The aim is to identify which of 8 crystals that contain titanium has a density of 5.60 g/cm³ within 0.10 g/cm³. Candidates are calculated one after another with PBEsol in GPAW.

For all candidates, the mean atomic mass is available in advance, as listed below.

\begin{tabular}{lr}
\hline
candidate & mean atomic mass (u) \\
\hline
TiSiGe (C2/m) & 49.53 \\
Ti4MoAs4C (P3m1) & 59.91 \\
Ti3Ni3SiGe2 (P-6) & 54.78 \\
ZrTiO4 (P-3m1) & 33.85 \\
Ti4WCN4 (P3m1) & 44.33 \\
HfTiS4 (Pc) & 59.10 \\
TiRuPb2O6 (P4/mmm) & 65.93 \\
Hf3TiO8 (P-4m2) & 59.28 \\
\hline
\end{tabular}

In earlier results for crystals that contain titanium, the density is mostly higher when the mean atomic mass is higher. The selection of candidates is based on this.

The calculation of ZrTiO4 is carried out first and gives 2.08 g/cm³.

A higher mean atomic mass is sought in the next candidate because the last result lies below the target. This leads to TiSiGe, with 49.53 u, which gives 5.54 g/cm³.

The search ends here, since this crystal reaches the target of 5.60 g/cm³ within the tolerance after two runs.